For a set of 12 crystals of space group Pm, a candidate with a mean nearest-neighbour distance of 1.940 Å, within 0.030 Å, was sought. The calculations were performed with UPET and PET-OMat-S, one candidate at a time.

The mean atomic mass of each candidate, which is already known, is listed in the following table.

```json
[
  {"candidate": "Co3PtSi3Ge", "mean atomic mass (u)": 66.1},
  {"candidate": "SiGe4Sn2Pb", "mean atomic mass (u)": 95.4},
  {"candidate": "MgZn3SeS3", "mean atomic mass (u)": 49.4},
  {"candidate": "NiPt4Mo2Si5", "mean atomic mass (u)": 97.6},
  {"candidate": "Hf3Si3N8", "mean atomic mass (u)": 52.3},
  {"candidate": "ScAl2GaP4", "mean atomic mass (u)": 36.6},
  {"candidate": "FeCo2NiB4", "mean atomic mass (u)": 34.5},
  {"candidate": "CoCuAg4Sn2", "mean atomic mass (u)": 98.9},
  {"candidate": "Ga2In2As3P", "mean atomic mass (u)": 78.1},
  {"candidate": "TiNiW2Ge8", "mean atomic mass (u)": 87.9},
  {"candidate": "YScAl2N4", "mean atomic mass (u)": 30.5},
  {"candidate": "NbMoSi2Ge2", "mean atomic mass (u)": 65.0}
]
```

Among crystals of space group Pm, a higher mean atomic mass has been found in earlier results to go mostly with a larger mean nearest-neighbour distance, and the selection was guided accordingly.

The search was started with CoCuAg4Sn2, giving 2.704 Å. A crystal with a lower mean atomic mass was required, since the result was too high. For FeCo2NiB4, with 34.5 u, the calculation yielded 1.957 Å. This crystal is therefore the one that was sought, and the search was ended.